Which of the crystals of space group Pmn2_1 meets a set minimum direct gap

Target: a minimum direct gap of 2.76 eV, within 0.10 eV, from a pool of 15 crystals of space group Pmn2_1. Each run covers one candidate, using PBE in CP2K. Below, each candidate is listed with its mean nearest-neighbour distance from earlier calculations.

```
candidate  mean nearest-neighbour distance (Å)
CaSO4                                    1.639
YNbO4                                    2.005
Si3Ge                                    2.378
Al2AsP                                   2.409
TiSiO4                                   1.837
ZrGeO4                                   1.969
ScNbO4                                   1.974
AlInAs2                                  2.529
ZrWO5                                    1.896
LaNbO4                                   2.042
AlInP2                                   2.426
AlGaO3                                   1.755
GaAlP2                                   2.380
CdHgS2                                   2.589
SiGe2                                    2.438
```

The choice is guided by earlier results for crystals of space group Pmn2_1: where the mean nearest-neighbour distance is larger, the minimum direct gap is mostly smaller. We start with GaAlP2, which gives 1.68 eV. The value lies below the target. Next is LaNbO4, whose mean nearest-neighbour distance of 2.042 Å is smaller, and it gives 2.82 eV. Here the search ends, since this is the crystal that was looked for.